This search targets a maximum zone-centre phonon frequency without LO shift of 119.29 cm⁻¹ (within 20.00 cm⁻¹) among 9 crystals of space group P4/mmm. I calculate candidates one by one with MACE-MPA-0 in MACE. For each candidate, earlier calculations provide the mean nearest-neighbour distance, which I list below.

```json
[
  {"candidate": "Co2AgW", "mean nearest-neighbour distance (Å)": 2.614},
  {"candidate": "La2AlNiO6", "mean nearest-neighbour distance (Å)": 2.070},
  {"candidate": "Al4CuRu", "mean nearest-neighbour distance (Å)": 2.525},
  {"candidate": "Cd2TeSe", "mean nearest-neighbour distance (Å)": 2.962},
  {"candidate": "LaLuN2", "mean nearest-neighbour distance (Å)": 2.512},
  {"candidate": "Zr2BC", "mean nearest-neighbour distance (Å)": 2.405},
  {"candidate": "KYCo2O6", "mean nearest-neighbour distance (Å)": 2.042},
  {"candidate": "Zn2AlNi3", "mean nearest-neighbour distance (Å)": 2.498},
  {"candidate": "La2InCu", "mean nearest-neighbour distance (Å)": 3.238}
]
```

Among crystals of space group P4/mmm, a larger mean nearest-neighbour distance has mostly gone with a lower maximum zone-centre phonon frequency without LO shift in earlier results, and I rely on this to choose among the candidates.

1. For the first candidate, Al4CuRu, the calculation gives 367.74 cm⁻¹.
2. The value lies above the target, so I select Cd2TeSe, with a larger mean nearest-neighbour distance of 2.962 Å. I find 122.08 cm⁻¹.

The value agrees with 119.29 cm⁻¹ within the tolerance, so this crystal is the answer to the search.